Calculations with r2SCAN in the unnamed code are used to find the strain along [111] under uniaxial stress at which the transverse strain of PtSn2 (fluorite) comes to -1.30 %, to within 0.10 %. Calculations are available only at -3, -1.5, +1.5 and +3 %.

Starting at -3 %, the calculation gives 1.05 %.

A crystal that is stretched in one direction usually shrinks across it, as is known. As the value so far is too high, the search continues with -1.5 %, which produces 0.54 %.

The last two results, joined by a straight line, point to about +3.9 %. The nearest available setting is used, at +3 %, and gives -1.24 %.

This is within the tolerance of the target, and the search ends here.